We seek the thickness of a film with (11-20) faces at which ZnO (wurtzite) has a minimum direct gap of 1.25 eV, to within 0.02 eV, and we use PBE in VASP 6.6.1 to find it. We can run the calculation only at 4.9, 6.6, 8.2 and 9.9 Å.

The search opens with a run at 6.6 Å. It yields 1.46 eV. The result lies above the target. Since a single run does not show the direction, we try 9.9 Å next and obtain 1.24 eV. Here the result reaches the target of 1.25 eV within the tolerance, and the search ends.